Matching a target volume per atom among crystals of space group P-4m2

Calculations with PET-OMAD-S, run in UPET 0.3.1, are made one candidate at a time to find which of 16 crystals of space group P-4m2 reaches a volume per atom of 8.413 Å³, within 1.000 Å³. The candidates and their known values of the mean atomic mass are given below.

| candidate | mean atomic mass (u) |
|---|---|
| Ti2NiPtGe2 | 82.5 |
| Sc2ZnCuSi4 | 41.4 |
| Al4Cu11Ag | 57.2 |
| In6SbAs2P3 | 87.8 |
| Al2Ga3InP6 | 47.0 |
| AlIn3As4 | 83.9 |
| Ga4BiSb3 | 106.6 |
| ZnHg3Te4 | 147.2 |
| Zn3HgS4 | 65.6 |
| GeC3 | 27.2 |
| ZnPbTe2 | 131.9 |
| AlB2N3 | 15.1 |
| W7Mo | 172.9 |
| Si2GeC | 35.2 |
| Zr2Al3In3 | 76.0 |
| Mg2TeSe | 63.8 |

The choice here is guided by earlier results for crystals of space group P-4m2: a higher mean atomic mass mostly comes with a larger volume per atom.

First in line is Al4Cu11Ag, with a calculated value of 12.306 Å³. Since the value is too high, we turn to Si2GeC, with a lower mean atomic mass of 35.2 u. The result is 14.976 Å³. Against expectation, Si2GeC gives a value further from the target, so the mean atomic mass is only part of the picture. The search continues. Since the value is too high, we turn to AlB2N3, with a lower mean atomic mass of 15.1 u. The result is 7.254 Å³. A linear estimate based on the last two results points to a mean atomic mass of about 18.1 u, and GeC3, the nearest remaining candidate at 27.2 u, yields 8.524 Å³. This is the crystal that was sought, and no further candidates need to be checked.